For HfTaSe2S2 (single layer) I wanted the share of Se replaced by Te at which the lattice parameter b reaches 6.096 Å, within 0.008 Å. I searched for it with PBEsol calculations in CP2K. The settings are limited to 0, 25, 50, 75 and 100 %, so any run has to use one of them.

At 75 %, the first run gave 6.210 Å. The result lies above the target, but one run says nothing about the direction, so I added a run at 25 %. That gave 6.128 Å. The last two runs put the target at about 5 % on a straight line. At 0 %, the nearest available setting, I got 6.091 Å. So 0 % is the setting I was looking for: it gives 6.091 Å. The search ended after three runs.